We look for a formation energy of -0.6680 eV/atom, within 0.1000 eV/atom, among 15 crystals of space group C2, calculating one candidate at a time with PBEsol in GPAW 26.7.0. From earlier calculations we already know the mean nearest-neighbour distance for each candidate:

| candidate | mean nearest-neighbour distance (Å) |
|---|---|
| TiSnO4 | 1.8599 |
| AlGaIn4Sb2As4 | 2.5947 |
| KCrAs2S7 | 2.3059 |
| Ge2Se3S | 2.3106 |
| Sc2Cu2SeS3 | 2.3430 |
| KCrAs2O7 | 1.8190 |
| TiNbSi3Ge | 2.5600 |
| ZrSi2O6 | 1.6681 |
| K4ZrHfF12 | 2.2077 |
| ZrTiSi3Ge | 2.6086 |
| Zr3Hf3O2 | 2.2363 |
| TeSe5 | 2.4874 |
| InAu4Si | 2.5395 |
| Si2Se3S | 2.2225 |
| AlGa2In4As7 | 2.5205 |

We can use a trend from earlier results: in crystals of space group C2, a larger mean nearest-neighbour distance usually comes with a higher formation energy. The first candidate is K4ZrHfF12, with a formation energy of -3.4306 eV/atom. That is too low, so the next crystal should have a larger mean nearest-neighbour distance: ZrTiSi3Ge, with 2.6086 Å. It gives -0.6051 eV/atom. This crystal meets the target within the tolerance, and the search ends after two runs.